## Tuning SiGe (zinc blende) to a wanted mean nearest-neighbour distance by varying the biaxial strain in the (001) plane

The question is at which biaxial strain in the (001) plane the mean nearest-neighbour distance of SiGe (zinc blende) reaches 2.4208 Å, within 0.0008 Å. I answered it with PBE calculations in VASP 6.6.1. The choice is limited to -1.5, -1, -0.5 and 0 %, so any answer has to be one of those.

I started at 0 %, which gives 2.4313 Å. The value so far is too high. Since stretching a crystal usually moves its atoms apart, the next setting to try is −0.5 %, and that gives 2.4261 Å. From the last two results, a straight line hits the target at roughly −1.01 %. The nearest setting, −1 %, gives 2.4210 Å. That meets the target within the tolerance, and the search ends here.